# A chosen mean nearest-neighbour distance sought among crystals of space group I4mm that contain aluminium

A crystal with a mean nearest-neighbour distance of 2.77 Å, within 0.03 Å, was sought among 9 crystals of space group I4mm that contain aluminium. The mean nearest-neighbour distance was calculated for one candidate after another with PBEsol in VASP.

The mean atomic mass is already known for every candidate and is listed below:

| candidate | mean atomic mass (u) |
|---|---|
| Sr3NbAlO7 | 41.23 |
| GdAl3Ni | 59.38 |
| Ti3Al2Cu2 | 46.38 |
| YScAlN3 | 33.81 |
| MnAl4FeMo6 | 66.20 |
| Al4Bi3Sb | 107.08 |
| AlWMo | 102.26 |
| AlGaInAs3 | 72.72 |
| Al4CoNiRh2 | 53.92 |

The candidates were chosen with the help of earlier results for crystals of space group I4mm that contain aluminium, in which a higher mean atomic mass mostly goes together with a larger mean nearest-neighbour distance.

The first calculation was done for YScAlN3 and gave a mean nearest-neighbour distance of 2.06 Å.

Too low a result was obtained, and the next candidate, Al4Bi3Sb, was picked for its higher mean atomic mass of 107.08 u. Its result is 2.81 Å.

A linear estimate from the last two results places the target at a mean atomic mass of about 103.17 u. The nearest remaining candidate is AlWMo, at 102.26 u, which gave 2.67 Å.

The search has been stopped without a match. From the results so far and the rule that guided the search, the wanted crystal should have a mean atomic mass between 102.26 u and 107.08 u, but none of the untried candidates falls in that range. The closest result was that of Al4Bi3Sb, with 2.81 Å.